Finding the strain along [010] under uniaxial stress at which Mg2Zn3CdO6 (Cm) reaches a wanted density

For Mg2Zn3CdO6 (Cm), we ask which strain along [010] under uniaxial stress gives a density of 4.989 g/cm³, with a tolerance of 0.004 g/cm³, and answer it with PBEsol runs in VASP. Runs can be performed at -3, -1.5, 0, +1.5 and +3 %, but not at any intermediate setting.

At 0 %, the first result is 5.007 g/cm³. So far the value is too high. We know that stretching a crystal usually lowers its density, so the search continues with +1.5 % and obtains 4.988 g/cm³. This matches the target of 4.989 g/cm³ within the tolerance, so the search ends.